## Zr (hcp): adjusting biaxial strain in the (10-10) plane to reach a set Fermi velocity

Runs with PBE in VASP 6.6.1 search for the biaxial strain in the (10-10) plane that brings the Fermi velocity of Zr (hcp) to 3.10 ×10⁵ m/s, within 0.01 ×10⁵ m/s. At 0, +1, +2 and +3 % a run is possible, and at no other setting.

Starting at 0 % yields 3.26 ×10⁵ m/s.
Already at an end of the range, the first run gave a value that is too high. That leaves settings on one side only. Next is +2 %, which gives 3.15 ×10⁵ m/s.
The last two results, joined by a straight line, point to about +2.9 %. At +3 %, the closest setting, the value is 3.10 ×10⁵ m/s.
With 3.10 ×10⁵ m/s, the run at +3 % meets the target. This took three runs in all.